A search among crystals of space group P4_2/mnm that contain oxygen for a chosen band gap on the k-point mesh

Here the question is which of 10 crystals of space group P4_2/mnm that contain oxygen reaches a band gap on the k-point mesh of 0.64 eV, give or take 0.08 eV. The band gap on the k-point mesh is computed for one candidate at a time, with PBE+U in VASP. Gaps under 0.1 eV are given as zero. From earlier calculations we already know the volume per atom of every candidate, as the following table shows.

| candidate | volume per atom (Å³) |
|---|---|
| TiCr2O6 | 10.24 |
| NiAg3O3 | 12.90 |
| Cs2Na4Ni2O5 | 17.42 |
| Cr2RuO6 | 10.53 |
| K2NaVO3 | 17.50 |
| V2SeO6 | 10.80 |
| Ta2FeO6 | 11.99 |
| Rb2K4Mn2O5 | 22.55 |
| Cr2IrO6 | 10.61 |
| NaFeAg2O3 | 14.53 |

The choice is guided by earlier results for crystals of space group P4_2/mnm that contain oxygen, in which a larger volume per atom mostly goes with a larger band gap on the k-point mesh.

The first candidate is Cr2RuO6, and its band gap on the k-point mesh comes out as 0.00 eV. The value is too low. NiAg3O3, whose volume per atom is larger at 12.90 Å³, comes next and gives 0.00 eV. Since the result is below the target, the next candidate should have a larger volume per atom. We choose NaFeAg2O3 (14.53 Å³), which gives 0.69 eV. This crystal therefore meets the target of 0.64 eV, and the search is complete.